### Ir (fcc) and share of Ir replaced by Rh: a step-by-step search for a wanted Debye temperature

Our question is at what share of Ir replaced by Rh the Debye temperature of Ir (fcc) reaches 521 K, allowing a tolerance of 4 K. To answer it, we run calculations with PBEsol in VASP 6.6.1. Only 0, 25, 50, 75 and 100 % are available as settings for the runs, and any answer must be chosen from among them.

A first run at 0 % gives us 448 K. Since the first run sat at the edge of the available settings and its value was too low, all remaining candidates lie on one side. Of these, 50 % comes next, and it gives 473 K. We moved the right way, but the target has not been reached yet. The next run, further on at 100 %, gives 523 K. That result is close enough to the target, 521 K, and the search ends after three runs.